# A search over biaxial strain in the (0001) plane for the wanted density of FeCl2 (R-3m)

Take FeCl2 (R-3m). We change its biaxial strain in the (0001) plane until the density is 3.417 g/cm³, within 0.005 g/cm³. The calculations are rev-vdW-DF2, done in VASP. The catch is that runs exist for -0.75, 0, +0.75 and +1.5 % and for nothing in between.

Start with −0.75 %. The value comes out at 3.486 g/cm³.

The value came out too high. What we know is that stretching a crystal usually lowers its density. So 0 % is the sensible next step. It gives 3.451 g/cm³.

From a straight line through the last two runs, the target sits at roughly +0.73 %. Running at +0.75 %, the closest option, gives 3.416 g/cm³.

That is close enough to the target. The search took three runs.